We look for the strain along [001] under uniaxial stress at which Fe2CoNi8Pt (Amm2) has a density of 10.54 g/cm³, within 0.01 g/cm³, using PBEsol calculations in VASP. Calculations are available only at the following settings: -3.6, -2.4, -1.2 and 0 %.

Starting at -3.6 %, the run gives 10.71 g/cm³. So far the result is too high. It is known that stretching a crystal usually lowers its density. The search therefore continues with -1.2 % and obtains 10.59 g/cm³. The linear estimate from the last two runs is about -0.2 %. We take 0 %, the nearest setting available, and obtain 10.54 g/cm³. With this value inside the tolerance, no further runs are needed.